## Picking one of the cadmium-doped crystals by its substitution energy

The question was which of 9 cadmium-doped crystals had a substitution energy of 0.5 eV, within 0.1 eV. I calculated the substitution energy for one candidate at a time with PET-OMat-S+D3(BJ) in UPET.

For each candidate, the distance to the site's neighbours from earlier calculations is shown in the table.

| candidate | crystal structure | defect | mean distance to neighbours (Å) |
|---|---|---|---|
| Al2GaInO6 | R3 | Cd-doped, cell of 40 atoms | 2.296 |
| BiSb3Te3Se3 | P1 | Cd-doped, cell of 30 atoms | 2.993 |
| InSe | P-6m2 | Cd-doped, cell of 32 atoms | 2.690 |
| Bi2BrClO2 | P4mm | Cd-doped, cell of 24 atoms | 2.374 |
| GaAlAs2 | P-4m2 | Cd-doped, cell of 32 atoms | 2.592 |
| GaIn3Se3S | P3m1 | Cd-doped, −1.6% biaxial strain in the (0001) plane, cell of 32 atoms | 2.664 |
| Zn2Sn2SbAs3 | C2 | Cd-doped, cell of 32 atoms | 2.654 |
| AlGa3P4 | P-43m | Cd-doped, cell of 32 atoms | 2.499 |
| Al2InN3 | P3m1 | Cd-doped, cell of 36 atoms | 2.244 |

Earlier results for cadmium-doped crystals showed that those with a larger distance to the site's neighbours mostly had a lower substitution energy, so I used that to guide the choice. I started with Cd-doped BiSb3Te3Se3, which gave −0.3 eV. The result was below the target, so the next candidate needed a smaller distance to the site's neighbours. I chose Cd-doped InSe (2.690 Å), which gave 0.5 eV. The result was within the tolerance, so the search among the crystals ended here after two runs.